At which biaxial strain in the (010) plane does the effective hole mass of TiSi3O8 (C2/m) reach 1.65 mₑ, within 0.01 mₑ? Calculations with PBE in VASP are used to find out. The accessible settings are limited to 0, +0.75, +1.5 and +2.25 %.

Run one is made at 0 % and gives 1.53 mₑ.

A value too low at the extreme setting leaves settings on one side only. Of these, +1.5 % comes next. Its result is 1.65 mₑ.

The target was 1.65 mₑ. This result is within the tolerance, so no further run is needed.